Among 14 crystals that contain germanium, we look for one whose effective hole mass is 0.441 mₑ, to within 0.070 mₑ. Each candidate is calculated in turn with rev-vdW-DF2, using CP2K.

Previous calculations provide the minimum direct gap for all candidates. They are shown in the table that follows.

<table>
<tr><th>candidate</th><th>minimum direct gap (eV)</th></tr>
<tr><td>Si5GeC4 (I-4)</td><td>1.097</td></tr>
<tr><td>ScGe2SbS5 (P3m1)</td><td>0.842</td></tr>
<tr><td>GeF2 (P2_12_12_1)</td><td>4.431</td></tr>
<tr><td>Si3Ge7 (R3m)</td><td>0.309</td></tr>
<tr><td>ScGeBiTe4 (R3m)</td><td>0.834</td></tr>
<tr><td>GeSb2Te3Se (R3m)</td><td>0.462</td></tr>
<tr><td>GeSn3O4 (C2/m)</td><td>1.963</td></tr>
<tr><td>Ti3GeO8 (Cmmm)</td><td>1.407</td></tr>
<tr><td>Ge2SeS (Pmc2_1)</td><td>1.228</td></tr>
<tr><td>Ge8TeSe5S2 (Pm)</td><td>0.679</td></tr>
<tr><td>Hf2GeN4 (R3m)</td><td>0.623</td></tr>
<tr><td>GeSnS2 (Pmc2_1)</td><td>1.305</td></tr>
<tr><td>HfGe5N8 (R-3m)</td><td>0.673</td></tr>
<tr><td>HfGe5N8 (I-4)</td><td>1.186</td></tr>
</table>

Earlier results for crystals that contain germanium show that those with a larger minimum direct gap mostly have a larger effective hole mass. This guides the choice of the next candidate.

Starting with HfGe5N8 (R-3m), we find an effective hole mass of 0.309 mₑ. Too low. Following the rule of thumb, we choose ScGe2SbS5, whose minimum direct gap of 0.842 eV is larger, and find 0.783 mₑ. To bring the value down, we move to a smaller minimum direct gap and take Ge8TeSe5S2, at 0.679 eV. The calculation gives 0.411 mₑ. This crystal is therefore the one we were looking for.